At which strain along a shortest lattice vector under uniaxial stress does WSeS (single layer) reach a band gap of 2.085 eV, within 0.020 eV? This is answered with GLLB-SC calculations in GPAW. The geometries used here come from an earlier relaxation with r2SCAN. Only the settings 0, +1, +2 and +4 % are available for calculation.

Starting at +1 %, the result is 2.154 eV. Too high a value results. A second run at 0 % is made to find the direction and gives 2.223 eV. A straight line through the last two runs reaches the target at about +2.0 %. The nearest available setting is +2 %, which gives 2.086 eV. This result matches the target of 2.085 eV within the tolerance. The search ends here, after three runs.

All runs described above are collected in the following table in chronological order.

```
strain (%)  band gap (eV)
1                   2.154
0                   2.223
2                   2.086
```